The task was to find a crystal with a volume per atom of 11.494 Å³, within 0.500 Å³, among 15 crystals of space group P-31m. Calculations used PET-OMat-S in UPET, one crystal after another. For each candidate, the mean atomic mass was known in advance. The table gives it.

\begin{tabular}{lr}
\hline
candidate & mean atomic mass (u) \\
\hline
La2MoO6 & 52.2 \\
PbAs2O6 & 50.3 \\
BaSb2O6 & 53.0 \\
Li2HfF6 & 34.0 \\
SrPd2O6 & 44.1 \\
Zr10Sn7 & 102.5 \\
Ta6CN2 & 125.1 \\
Zr10Ge7 & 83.6 \\
CoAs2O6 & 33.9 \\
SrPt2O6 & 63.8 \\
Na2VF6 & 23.4 \\
CdSn2Cl6 & 62.5 \\
CrP2O6 & 23.3 \\
Zr10Pb7 & 139.0 \\
Nb2N & 66.6 \\
\hline
\end{tabular}

Among crystals of space group P-31m, a higher mean atomic mass had mostly gone with a larger volume per atom in earlier results. We used this to choose. First came Zr10Ge7. Its volume per atom was 19.666 Å³. This was too high. We picked CoAs2O6, with a lower mean atomic mass of 33.9 u. The result was 10.401 Å³. Fitting a straight line to the last two results gave a mean atomic mass of about 39.8 u. The next run was on SrPd2O6, with 44.1 u. The value was 14.296 Å³. We drew a straight line through the last two results. It reached the target at a mean atomic mass of about 36.8 u. The closest remaining candidate was Li2HfF6 (34.0 u). It gave 11.379 Å³. That result lay within the tolerance. This was the crystal looked for, found after four runs.